Calculations with PBEsol in the unnamed code are used to determine the thickness of a film with (010) faces at which TaNbO5 (P2_1/m) reaches a band gap of 2.468 eV, allowing a deviation of 0.010 eV. Calculations are available only at 3.8, 5.7, 7.7 and 9.6 Å, so the answer can be given only in terms of these settings.

Starting at 3.8 Å, the first run returns 2.777 eV. The opening run used a setting at the limit of the range, and its value turned out to be too high. This left only one side of the range open, so the search moved on to 7.7 Å, where the value was 2.437 eV. Because the results at 3.8 Å and 7.7 Å lie on either side of the target, 5.7 Å, a setting between the two, is chosen next, and it gives 2.463 eV. This falls within the tolerance around the target of 2.468 eV, so the search closes after three runs.